I wanted the biaxial strain in the (100) plane at which KLiSnN2 (P-4m2) has a strain normal to the plane of 0.214 %, to within 0.050 %. To find it, I ran PBEsol in VASP. Runs are possible at -1, -0.5, +0.5 and +1 % and at no other settings.

Starting at -1 %, I get 0.504 %.
The result so far is too high. Since a crystal that is stretched in a plane usually gets thinner across it, I moved to +0.5 %, which gives -0.232 %.
The linear estimate from the last two points is about -0.41 %. I ran the closest available setting, -0.5 %, and got 0.244 %.
This meets the target of 0.214 % within the tolerance, and I stopped after three runs.